This part asks at which pressure the volume per atom of Si3Ge2SnC2 (Cmm2) comes to 15.40 Å³, with a tolerance of 0.04 Å³. To answer this, calculations were run with GFN1-xTB in tblite. It should be kept in mind that runs are possible only at 0, 2.5, 5 and 7.5 GPa.

The search starts at 2.5 GPa, where the result is 15.98 Å³. At this stage the value is too high. Since pressure lowers the volume per atom, the search moved to 5 GPa, and the calculation there gave 15.69 Å³.

The last two results suggest, using a straight line, that the target lies at about 7.5 GPa. The run at 7.5 GPa, the nearest available setting, gives 15.42 Å³. With this value inside the tolerance, the search is finished.